The aim was to find which of 14 crystals that contain copper had a transverse speed of sound of 2.343 km/s, within 0.050 km/s. The transverse speed of sound was calculated for one candidate at a time with PET-OMat-S in UPET 0.3.1.

Earlier calculations had already given the volume per atom for every candidate. These values are shown in the table.

```
candidate	structure	volume per atom (Å³)
InCu6Sn	Fm-3m	14.4
VCu2	Immm	12.2
GaCdCuS3	Cm	21.3
HfCoCu2Se4	I-42m	22.9
Ti2Al6CuPt3	Cmmm	14.9
CdCuS2	P-4m2	21.6
AlNiCu2	P2/m	12.0
CuAgHgGeS4	Ama2	22.4
Al2NiCu4Ag	R3m	13.0
BaCuSn3	I4mm	27.6
AlCu6Bi	Pmm2	14.4
Al2Ni3Cu3	P-4m2	11.7
CoNi2Cu	R3m	11.0
InCuSe2	Ima2	25.3
```

The search drew on earlier results for crystals that contain copper, in which a larger volume per atom mostly coincided with a lower transverse speed of sound.

The first calculation, for CdCuS2, returned 1.739 km/s.

Since the value fell short of the target, Ti2Al6CuPt3 was chosen for its smaller volume per atom of 14.9 Å³. Its result was 2.483 km/s.

The result lay above the target. The next candidate, GaCdCuS3, had a larger volume per atom (21.3 Å³) and gave 2.426 km/s.

Search outcome: no match after three runs. Expected volume per atom of the wanted crystal, from the data and the search rule: 21.3 Å³ to 21.6 Å³. Untried candidates in that range: none. Closest result: GaCdCuS3, 2.426 km/s.